At what biaxial strain in the (0001) plane does the minimum direct gap of GaAlN2 (P3m1) reach 3.959 eV, to within 0.020 eV? We answer this with calculations using HSE06@PBE in GPAW. We did not relax the structures with the same method: that step had already been done with PBE. The choice is restricted to -2.4, -1.2, 0, +1.2 and +2.4 %, since these are the only settings at which a run can be made.

The search opens with a run at 0 %, which gives 3.845 eV. This is too low, and a single run does not tell us which way to go. A second run at +2.4 % gives 3.596 eV. A linear estimate from the last two runs puts the target near −1.1 %. The nearest setting we can use is −1.2 %, and it gives 3.913 eV. Since we are closer but not yet there, the next run goes further, to −2.4 %. It gives 3.954 eV. That is close enough to the target of 3.959 eV, so we stop.